This search covers 15 crystals that contain lithium and looks for a density of 1.0 g/cm³ within 0.2 g/cm³, using LDA as implemented in SIESTA for one candidate after another. The table below lists the mean atomic mass of each candidate, which is already known.

| candidate | structure | mean atomic mass (u) |
|---|---|---|
| LiBeP | P4/nmm | 15.64 |
| LiSnN | P6_3mc | 46.55 |
| LiCd | Fd-3m | 59.67 |
| LiAlSe2 | I-42d | 47.97 |
| LiYCu4 | F-43m | 58.34 |
| Na2LiSb | P6_3mc | 43.67 |
| Li8S3O | Pm-3m | 13.97 |
| LiCl | wurtzite | 21.20 |
| Li2I3 | R-3c | 78.92 |
| LiGa2Pt | Heusler | 85.37 |
| Li2CdSiO4 | Pmn2_1 | 27.30 |
| Na5LiSe6 | P-62m | 49.64 |
| LiInBi4Sb4Te14 | P2/m | 134.63 |
| Li2Mg | cubic Laves | 12.73 |
| LiTaO3 | Cmcm | 47.18 |

Earlier results for crystals that contain lithium show that those with a higher mean atomic mass mostly have a higher density. We use this to guide the choice among the candidates.

We start with LiCl, which gives 1.8 g/cm³.

Too high. The next candidate is Li2Mg, with a lower mean atomic mass of 12.73 u, and it gives 1.1 g/cm³.

This is within the tolerance, so the search ends with this crystal after two runs.